For In3Pd8Sn (P-6m2), the pressure was sought at which the density equals 11.22 g/cm³, within 0.04 g/cm³. The answer was obtained from CHGNet 0.3.0 calculations in the chgnet package. No runs can be made at settings other than 0, 4, 8 and 12 GPa.

A first run was made at 0 GPa and gave 10.66 g/cm³. Because the result so far was too low and pressure raises the density, 8 GPa was chosen next. It gave 11.21 g/cm³. This agrees with the target of 11.22 g/cm³ within the tolerance. In total, two runs were made.